Question: which pressure gives BeS (wurtzite) a maximum zone-centre phonon frequency without LO shift of 652 cm⁻¹, within 7 cm⁻¹? It is answered by runs with PBE in Quantum ESPRESSO. Runs can be done only at 0, 5, 10 and 20 GPa.

To begin, 0 GPa is tried, giving 595 cm⁻¹. Result of the first run: too low, at an extreme setting. That leaves the settings on one side only. Next: 10 GPa, which gives 666 cm⁻¹. The target lies between the results at 0 GPa and 10 GPa, so 5 GPa, between the two, comes next and gives 630 cm⁻¹. The target of 652 cm⁻¹ lies between the results for 5 GPa and 10 GPa, which are neighbouring settings, but neither result is within the tolerance. The closest is 10 GPa, with 666 cm⁻¹. A straight line between the two results reaches the target at about 8.1 GPa.

Each run mentioned above appears in the following table, in the order it was made.

```
pressure (GPa)  max. phonon at Γ, no LO shift (cm⁻¹)
0                                                595
10                                               666
5                                                630
```